Calculations with LDA in the unnamed code are used to find the uniaxial strain along z at which the shortest interatomic distance of Ti (hcp) comes to 2.835 Å, within 0.004 Å. Only the settings -3, -2.5, -2, -1, -0.5, 0, +0.5, +1, +1.5, +2, +2.5 and +3 % are available for runs.

A first run is made at 0 %. It gives 2.807 Å. It is known that stretching a crystal usually moves its atoms apart. As the value obtained so far is too low, the search moves to +2.5 %, and the result there is 2.853 Å. The last two results, joined by a straight line, reach the target at about +1.52 %. A run at +1.5 %, the nearest setting, gives 2.835 Å. This is within the tolerance of the target, so the search ends after three runs.